The task is to find the pressure at which Al2GaInO6 (R3) has a density of 5.681 g/cm³, allowing a deviation of 0.008 g/cm³. To do so, we perform calculations with MACE-MPA-0+D3(BJ) in MACE. In the present case, a calculation can be run at 0, 2, 4 and 6 GPa only.

To begin with, we try 0 GPa, and the result is 5.629 g/cm³.

The current value is too low. From physics we expect the following: pressure raises the density. Following this, we continue with 4 GPa and obtain 5.735 g/cm³.

Assuming a straight line through the two most recent points, we expect the target at about 2.0 GPa. The run at 2 GPa, the nearest available setting, gives 5.683 g/cm³.

This is within the tolerance of the target, so the search ends here after three runs.